The target is an ionisation energy of 4.940 eV for GaSb (zinc blende), to within 0.020 eV. The setting varied is thickness of a film with (110) faces, and each run uses LDA in CP2K. Calculations are available only at the following settings: 4.3, 8.6, 13 and 17.3 Å.

The first run, at 8.6 Å, gives 4.651 eV.

Too low, and with only one point the trend is unknown. A run at 4.3 Å gives 4.932 eV.

Here the result is close enough to 4.940 eV to fall within the tolerance, which ends the search.